This study seeks the pressure that brings the band gap of KTlTeCl6 (P4_2/mmc) to 1.86 eV, within 0.02 eV, by means of LDA calculations with VASP. Calculations could be carried out only at 0, 1.5, 3 and 4.5 GPa.

The search starts at 0 GPa and returns 2.12 eV. A result that is too high at the outermost setting leaves only one direction open. The subsequent run therefore used 1.5 GPa, for which the value was 2.01 eV.

A straight line through the last two runs reaches the target at approximately 3.5 GPa. The nearest available setting, 3 GPa, gives 1.91 eV. The result approached the target without attaining it, and the next setting, 4.5 GPa, lies further on. It returns 1.83 eV. The search concludes without a suitable setting. Between the neighbouring settings 3 GPa and 4.5 GPa the result passes through the target of 1.86 eV, yet neither value is within the tolerance. Of the two, 4.5 GPa comes closest, with 1.83 eV, and a linear estimate places the target at roughly 3.9 GPa.